### Screening crystals of space group Pmmm for a target volume per atom

Which of these 16 crystals of space group Pmmm has a volume per atom of 42.98 Å³, within 0.70 Å³? The volume per atom is calculated with r2SCAN in VASP, one candidate at a time. Below is the mean atomic mass of each candidate, known beforehand.

```
candidate	mean atomic mass (u)
TlPbI2Br	149.06
NbCoIrRu	111.28
TaIrO4	72.86
ZrHfSi2	81.47
Pb4TeSeS2	137.44
Na3InO2	35.96
InCuAu2	143.08
Ge3SnTe2Se2	93.72
KZr2AlO6	34.45
Zr2CN	52.12
Ti2NbVSi4	43.99
YSc5N6	33.14
NiCuO2	38.56
Nb2AlCu	69.09
NbCoAgRh	90.65
Hg3SnTe2Se2	141.70
```

For crystals of space group Pmmm, earlier results point to a simple pattern: the mean atomic mass and the volume per atom tend to rise together. A higher mean atomic mass mostly means a larger volume per atom, and the choice follows from that. The first crystal calculated is NbCoIrRu. Its volume per atom is 13.78 Å³. That is below the target. Next comes TlPbI2Br, with a higher mean atomic mass of 149.06 u, and it gives 43.09 Å³. That is close enough to 42.98 Å³, which makes this the crystal the search was after.